Lattice parameter a of CuO (P4_2/mmc) and the share of O replaced by N required for a given value

Which share of O replaced by N gives CuO (P4_2/mmc) a lattice parameter a of 2.8566 Å, to a tolerance of 0.0004 Å? Runs with LDA in VASP settle the question. Results can be obtained at 0, 6.25, 12.5 and 25 % and at no other setting.

Starting at 0 %, one obtains 2.8599 Å.

At the extreme setting used first, the value was too high. This leaves only the settings on one side to be tried. The run at 6.25 % gives 2.8564 Å.

That result lies within the tolerance, and the search is complete.

Exactly 2.8566 Å would correspond, on interpolation between the runs, to about 5.89 %.